## Which of the films that contain nickel has the wanted maximum atomic spin moment

Here's a search through 10 films that contain nickel for a maximum atomic spin moment of 2.72 μB (tolerance 0.08 μB). Each maximum atomic spin moment is a vdW-DF calculation in SIESTA, done one candidate at a time. For the geometries, I used structures that had already been relaxed with PBEsol, a different method. For each candidate, the density of states near the Fermi level is already available from earlier calculations:

| candidate | crystal structure | film | DOS within 0.2 eV of the Fermi level (states/eV per atom) |
|---|---|---|---|
| CoNiB(110) | Fmmm | 7.1 Å | 0.979 |
| FeNi(110) | P4/mmm | 10.5 Å | 0.885 |
| CoNiRu(010) | P2_1/m | 6.4 Å | 1.538 |
| Fe3Co2Ni(110) | P4/mmm | 8.0 Å | 0.702 |
| Al2FeNi3(110) | – | 12 Å, Fe at the surface | 0.654 |
| CoNi6(100) | C2/m | 9.9 Å | 1.411 |
| MnNi3(311) | Cu3Au type | 4.2 Å | 1.162 |
| CoNi2(0001) | CdI2 type | 18.0 Å | 1.234 |
| AlFeNi2(110) | – | 8 Å, Fe at the surface | 0.890 |
| Ni2Pd(001) | C2/c | 4.2 Å | 1.816 |

Among films that contain nickel, the earlier data show density of states near the Fermi level and maximum atomic spin moment mostly moving in opposite directions: a higher density of states near the Fermi level usually means a smaller maximum atomic spin moment. The choice of candidates follows that.

1. I started with MnNi3(311), which gives 3.88 μB.
2. Too high. Moving to a higher density of states near the Fermi level, the next candidate is CoNiRu(010) (1.538 states/eV per atom), which gives 1.61 μB.
3. Drawing a straight line through the previous two points, the target should be near a density of states near the Fermi level of 1.354 states/eV per atom. The nearest remaining candidate is CoNi6(100), at 1.411 states/eV per atom, which gives 1.66 μB.
4. That's below the target. Next is CoNi2(0001), whose density of states near the Fermi level is lower at 1.234 states/eV per atom, and it gives 1.70 μB.

After four runs, I have to report that the search came up empty. The results and the search rule both point to a density of states near the Fermi level somewhere between 1.162 states/eV per atom and 1.234 states/eV per atom, and there's no untried candidate in that interval. CoNi2(0001)'s value of 1.70 μB was the nearest we got.